Finding the shear strain between [110] and [001] that gives BAs (zinc blende) a chosen band gap

For BAs (zinc blende), the band gap depends on the shear strain between [110] and [001]. The search seeks a band gap of 1.146 eV, within 0.008 eV. The calculations use tblite with GFN1-xTB. Calculations are available only at 0, +1.12, +2.25 and +3.38 %.

A first calculation at 0 % yields 1.251 eV. A result that is too high at an extreme setting leaves settings on one side only. The search therefore continued with +1.12 %. This run gave 1.201 eV. By a linear estimate, the target lies at about +2.4 %. The run is made at +2.25 %, the nearest possible setting. It yields 1.144 eV. The result lies within the tolerance. No further runs were needed.

All runs are given in the following table. They appear in the order in which they were made.

```
strain (%),band gap (eV)
0,1.251
1.12,1.201
2.25,1.144
```